Here we look for the pressure at which the lattice parameter a of LiTa2AgS6 (Cmmm) equals 8.994 Å, within 0.010 Å, based on rev-vdW-DF2 calculations in CP2K 2026.2. Runs are available only at the following settings: 0, 1.5, 3, 4.5 and 6 GPa.

Starting at 0 GPa, the calculation gives 9.171 Å.

So far the result is too high. It is known that pressure usually shortens the lattice parameters, which points the search toward 3 GPa. That run gives 9.049 Å.

The last two runs, joined by a straight line, give an estimate of about 4.4 GPa. The next run therefore goes to 4.5 GPa, the nearest available setting, giving 8.993 Å.

That is within the tolerance, so the search ends here.